### Strain along [11-20] under uniaxial stress needed for a target transverse strain of CoMoSi (P-62m)

Aim: find the strain along [11-20] under uniaxial stress at which the transverse strain of CoMoSi (P-62m) reaches 0.3 %, within 0.1 %. Calculations with PET-MAD-S 1.6 in UPET 0.3.1 answer this. Only the settings -1.5, -0.75, +0.75 and +1.5 % can be computed.

The first run, at −1.5 %, gives 0.5 %. Result so far: too high. From physics, a crystal that is stretched in one direction usually shrinks across it. The search therefore continues with +0.75 %, which gives −0.3 %.

From the last two runs, a straight line puts the target at about −0.94 %. At −0.75 %, the closest setting, the run gives 0.2 %. This lies within the tolerance. The search is complete after three runs.